### How the pressure must be set to reach the wanted lattice parameter a in LaLuAl2O6 (P4/mmm)

Find the pressure that brings the lattice parameter a of LaLuAl2O6 (P4/mmm) to 3.723 Å within 0.001 Å. Calculations use PBE in Quantum ESPRESSO. The runs are restricted to 0, 1.5, 3 and 4.5 GPa, and no other settings are available.

At 4.5 GPa the result is 3.715 Å.
The value so far is too low. Since pressure usually shortens the lattice parameters, the next setting to try is 1.5 GPa, which gives 3.732 Å.
A straight line through the two latest results meets the target near 3.1 GPa, so the next run is at 3 GPa: 3.723 Å.
That lies within the tolerance, and the search is complete after three runs.